At which strain along [11-20] under uniaxial stress does the transverse strain of MgZnO2 (P3m1) come to 1.11 %, to within 0.10 %? This question is addressed through MACE-MPA-0 calculations carried out in MACE. It should be noted that results can be obtained only at -3, -1.5, +1.5 and +3 %.

The initial run was made at +3 % and produced -1.10 %. It is established that a crystal that is stretched in one direction usually shrinks across it. Given that the value so far is too low, the next setting to examine is +1.5 %, and its result is -0.54 %. On a straight-line estimate through the last two results, the target lies at about -2.9 %. The next run was therefore made at -3 %, the nearest possible setting, and gave 1.04 %. The result is within the tolerance, so no further runs are required.